Which of these 11 crystals of three elements has a density of 7.03 g/cm³, within 0.20 g/cm³? We calculate the density for one candidate at a time, using PBEsol in the unnamed plane-wave code.

Here is the mean atomic mass of each candidate, which is already known:

| candidate | mean atomic mass (u) |
|---|---|
| ZnBeTe2 (P-4m2) | 82.40 |
| NaBiS2 (P4/mmm) | 74.02 |
| HfNbN2 (Pmm2) | 74.85 |
| Ta2Al3Co (R-3m) | 83.63 |
| Ga2PN (P-4m2) | 46.11 |
| Ga3AsN2 (P3m1) | 52.02 |
| Ba2HfO4 (I4/mmm) | 73.88 |
| V2NiO6 (P-1) | 28.51 |
| TiNbGe (P3m1) | 71.13 |
| Si2GeSn (R3m) | 61.88 |
| HfNb2C (P6_3/mmc) | 94.08 |

To choose well, we use what earlier results show for crystals of three elements, namely that a higher mean atomic mass mostly comes with a higher density. Our first candidate, Ga3AsN2, gives 5.89 g/cm³. Too low. So we look for a higher mean atomic mass and choose Si2GeSn, at 61.88 u. Its result is 4.29 g/cm³. This time the rule of thumb did not work: the result for Si2GeSn moved away from the target. Other things besides the mean atomic mass matter, and the search goes on. We are below the target, which points to a higher mean atomic mass. The next candidate is Ta2Al3Co, with a mean atomic mass of 83.63 u, and it gives 9.65 g/cm³. A linear estimate based on the last two results points to a mean atomic mass of about 73.00 u. We pick Ba2HfO4, whose mean atomic mass of 73.88 u is nearest among the remaining crystals, and get 7.49 g/cm³. Following a straight line through the two latest results, we want a mean atomic mass near 71.80 u. TiNbGe, with 71.13 u, is the closest one left. It gives 6.97 g/cm³. This crystal matches the target of 7.03 g/cm³, so we are done after five runs.